## Finding the thickness of a film with (0001) faces that gives SiO2 (P3_221) a chosen electron affinity

The electron affinity of SiO2 (P3_221) is to be brought to 4.00 eV, within 0.01 eV, by choosing the thickness of a film with (0001) faces. HSE06@PBE calculations in GPAW are used. All structures were first relaxed with r2SCAN. The values were then calculated on these structures. The possible settings are 7.3, 9.1, 10.9 and 12.7 Å. Values between them were not calculated.

The first run, at 7.3 Å, gives 4.17 eV.

A result that is too high at an extreme setting leaves settings on one side only. The search therefore continued with 9.1 Å. This run gave 4.00 eV. The value is within the tolerance of the target, so the search stopped.